To find a crystal with a maximum zone-centre phonon frequency without LO shift of 685.5 cm⁻¹ (tolerance 20.0 cm⁻¹) among 16 crystals of space group P3m1, we calculated candidates individually with PET-OMAD-S in UPET.

The volume per atom of each candidate, known from earlier calculations, is listed in the following table.

| candidate | volume per atom (Å³) |
|---|---|
| Si2Ge3C | 17.940 |
| MgCd2TeS2 | 27.034 |
| Mg3Pb3SeS5 | 21.873 |
| Al2AsP | 21.636 |
| Sc2CS | 19.502 |
| MgZnCdO3 | 13.166 |
| Si2Ge2PbC | 18.177 |
| Zn2HgTeSe2 | 26.267 |
| Cd2SeS | 26.403 |
| HfVWC3 | 10.346 |
| Al3AsPN | 17.515 |
| AlGa5Sb6 | 28.616 |
| Ca2SbCl | 32.798 |
| Mg3ZnHg2S6 | 22.866 |
| AlB5Sb6 | 19.364 |
| Al3Ga3Sb5As | 27.864 |

For crystals of space group P3m1, earlier results indicate that the maximum zone-centre phonon frequency without LO shift is mostly lower where the volume per atom is larger. This served as a guide in the search.

1. For Mg3Pb3SeS5, the first candidate, the calculated maximum zone-centre phonon frequency without LO shift is 319.7 cm⁻¹.
2. Next, HfVWC3 was chosen for its smaller volume per atom of 10.346 Å³, since the previous value was too low. It yields 695.0 cm⁻¹.

The target is reached for HfVWC3, at 695.0 cm⁻¹, after two runs in total.